Target: a density of 4.753 g/cm³ within 0.200 g/cm³. Candidates: 11 crystals that contain aluminium. Calculations: r2SCAN+rVV10, VASP 6.6.1, one at a time. Each candidate, with its mean atomic mass, which is already known:

| candidate | structure | mean atomic mass (u) |
|---|---|---|
| Al2Ga2PN3 | Cm | 33 |
| AlAuH4 | Cmmm | 38 |
| AlGaPN | I-4m2 | 35 |
| Al3B3As2N4 | P3m1 | 27 |
| Al2AsP | Pmn2_1 | 40 |
| SrAl2B2O7 | R32 | 23 |
| Al3In3PN5 | P3m1 | 44 |
| LaScAl2O6 | P-3m1 | 33 |
| Hf2AlN | P6_3/mmc | 99 |
| LuAlGaN3 | Imm2 | 52 |
| LaLuAl2O6 | P-3m1 | 46 |

In earlier results for crystals that contain aluminium, the density is mostly higher where the mean atomic mass is higher. This is used to select among the candidates. First, LaLuAl2O6. Result: 6.264 g/cm³. Too high. Next candidate, lower in mean atomic mass: Al2Ga2PN3 (33 u), with 4.284 g/cm³. The last two results, joined by a straight line, place the target near a mean atomic mass of 36 u. AlGaPN, with 35 u, comes nearest and gives 4.581 g/cm³. The result matches the target 4.753 g/cm³, so this is the crystal looked for. The search stops after three runs.